# Which of the crystals that contain selenium meets a target effective hole mass

Here the question is which of 12 crystals that contain selenium reaches an effective hole mass of 0.770 mₑ, within 0.020 mₑ. We answer it by calculating one candidate after another with PBEsol in VASP 6.6.1.

Previous calculations fix the band gap of every candidate. The table below gathers these results.

| candidate | structure | band gap (eV) |
|---|---|---|
| MgZn2CdSe3S | Cm | 1.29 |
| Mg5Cd2Hg3TeSeS8 | Pm | 0.31 |
| Li2AlGaSe4 | I-4 | 2.50 |
| Mg2Cd2SeS3 | P3m1 | 1.74 |
| Mg7Zn2CdSe4S6 | P1 | 2.06 |
| Cd4Te2SeS | Pmm2 | 0.41 |
| CaY2TeSe3 | Pm | 0.89 |
| Al3GaCd2Se8 | C2 | 1.75 |
| ZrHfSe2O2 | Pmm2 | 0.65 |
| Na4SeS | Pmmn | 2.10 |
| Mg3ZnCd2Se6 | P1 | 1.46 |
| MgCd2Te2Se | Cm | 0.99 |

Earlier results for crystals that contain selenium show that those with a larger band gap mostly have a larger effective hole mass, and this guides the choice of the next candidate.

For the first candidate, ZrHfSe2O2, the calculation gives 0.432 mₑ. Too low, so we pick a crystal with a larger band gap. The choice is MgZn2CdSe3S, at 1.29 eV, which gives 0.310 mₑ. Against expectation, MgZn2CdSe3S lands further from the target. The band gap alone does not govern the result, so we keep searching. Since the value is too low, the search moves to Na4SeS, whose band gap is larger at 2.10 eV. Its result is 1.468 mₑ. The linear estimate from the two latest results points to a band gap near 1.61 eV. The closest remaining candidate is Mg2Cd2SeS3, at 1.74 eV, which yields 0.469 mₑ. The last two results, joined by a straight line, reach the target at a band gap of about 1.85 eV. Next comes Al3GaCd2Se8, the closest left at 1.75 eV, which gives 0.347 mₑ. The result for Al3GaCd2Se8 moves away from the target, against the rule of thumb, so the band gap is not all that matters. The search goes on. To raise the result, the next candidate is Mg7Zn2CdSe4S6, whose band gap of 2.06 eV is larger. It gives 0.767 mₑ. This crystal fits the target of 0.770 mₑ, and the search concludes after six runs in total.